At which pressure does the density of Li2BiSbS4 (Pmma) come to 4.736 g/cm³? The tolerance is 0.006 g/cm³. Runs are done with PBE in VASP. Calculations can be done for 0, 0.5, 1 and 1.5 GPa and for no other settings.

At 0.5 GPa, the first calculation gives 4.697 g/cm³.

Current value: too low. Since pressure raises the density, the search moves toward 1 GPa. The run at 1 GPa gives 4.735 g/cm³.

The target was 4.736 g/cm³. This result is within the tolerance. No further runs are needed.